The aim was to identify, among 9 crystals of four elements, a crystal whose minimum direct gap equals 0.51 eV to within 0.04 eV. Calculations at the SOGGA level were run with VASP for one candidate at a time.

The table below gives the volume per atom of each candidate, as obtained in earlier calculations.

| candidate | structure | volume per atom (Å³) |
|---|---|---|
| Zn3CdSeS3 | R3m | 21.1 |
| In4SeC2S | I-4 | 20.9 |
| Al3GaIn2As6 | P3m1 | 24.3 |
| YSc2InN4 | P4/mmm | 12.3 |
| Cu2HgSiTe4 | Pmn2_1 | 27.0 |
| SrGaSiH | P3m1 | 17.8 |
| Zn2CdSeS2 | I-4m2 | 21.8 |
| Mg2Zn3TeSe4 | R3m | 24.8 |
| ZnHg2PbTe4 | R3m | 34.8 |

Among crystals of four elements, a larger volume per atom has mostly been found together with a smaller minimum direct gap in earlier results. The choice of the next candidate is guided by this.

A first calculation for ZnHg2PbTe4 gave 0.31 eV. The value falls short of the target. Accordingly, Cu2HgSiTe4, whose volume per atom is smaller at 27.0 Å³, was calculated next and yielded 0.17 eV. For Cu2HgSiTe4, the deviation from the target increased, in contradiction to the rule of thumb. Factors other than the volume per atom must contribute, and further candidates were considered. A result below the target was obtained, so Zn2CdSeS2 was selected, having a smaller volume per atom of 21.8 Å³. The calculation gave 1.29 eV. A linear estimate from the last two results indicated a volume per atom of about 25.4 Å³. The nearest remaining candidate, Mg2Zn3TeSe4 (24.8 Å³), yielded 0.49 eV. This crystal meets the tolerance and is recorded as the result of the search, which required four runs.